### Tuning the minimum direct gap of ZrHfSe2S2 (single layer) by biaxial strain in its plane

For ZrHfSe2S2 (single layer), the minimum direct gap should reach 0.75 eV, give or take 0.02 eV. The setting varied is the biaxial strain in its plane, and each run uses WC in FLEUR MaX-R8.1. All calculations start from structures that had already been relaxed with PBE. Runs are available only at the following settings: 0, +1, +2 and +3 %.

The first calculation is done at 0 % and comes out at 0.68 eV. A first run at the edge of the range gave too low a value. There is nothing further out to try, so the search moves inward to +2 %, which yields 0.90 eV. A linear estimate from the last two runs points to about +0.6 %. The run is made at +1 %, the nearest available setting, and yields 0.80 eV. The search ends without a match. Settings 0 % and +1 % are neighbours, and the target of 0.75 eV falls between their results, yet both miss the tolerance. The nearer one is +1 %, which gives 0.80 eV. Drawing a straight line between the two results puts 0.75 eV at roughly +0.6 %.